Selecting from crystals of four elements by volume per atom

The question is which of 13 crystals of four elements comes within 0.70 Å³ of a volume per atom of 12.23 Å³. Calculations with PBE in the unnamed code check one candidate at a time.

The table gives the known mean atomic mass of each candidate.

| candidate | mean atomic mass (u) |
|---|---|
| MnW2BiN (P4mm) | 129.12 |
| Li3YPdIr3 (P4mm) | 99.10 |
| Sc2GaBiO2 (P4mm) | 66.77 |
| GaInCd2O4 (P4/mmm) | 59.17 |
| TiMoBC2 (P6mm) | 35.73 |
| ZrAl3B3N (R3m) | 27.33 |
| ZnCd2Te2S (P4/mmm) | 96.24 |
| InReSb2Te (P-4m2) | 134.43 |
| NaHf3NbBi3 (R-3m) | 159.79 |
| ScGa2AsP2 (P4/mmm) | 53.55 |
| Sr2CuSO2 (P4/mmm) | 50.47 |
| ZnBeTeO (P-6m2) | 54.50 |
| Zn2Ga3Si3N8 (P1) | 33.52 |

Among crystals of four elements, earlier results show that a higher mean atomic mass mostly goes with a larger volume per atom. This guides the choice.

The first calculation treats InReSb2Te and yields 28.38 Å³. The value is too high. Next comes ZrAl3B3N, with a lower mean atomic mass of 27.33 u, and it gives 12.86 Å³. This crystal meets the target of 12.23 Å³. The search ends after two runs.